# Mg3SbP (P3m1): control of the lattice parameter c by variation of the pressure

Calculations with PBEsol, performed in GPAW 26.7.0, are used to find the pressure that brings the lattice parameter c of Mg3SbP (P3m1) to 6.65 Å within 0.01 Å. Runs can be carried out at 0, 2, 4 and 6 GPa and at no other settings.

The search is started at 2 GPa, which yields 6.74 Å. The last value was found to be too high. This points to the side of 6 GPa, because pressure usually shortens the lattice parameters, and a value of 6.58 Å was obtained with that setting. A straight line through the last two results reaches the target at about 4.2 GPa. The nearest available setting, 4 GPa, gives 6.66 Å. This is within the tolerance of the target, 6.65 Å, and the search was ended after three runs.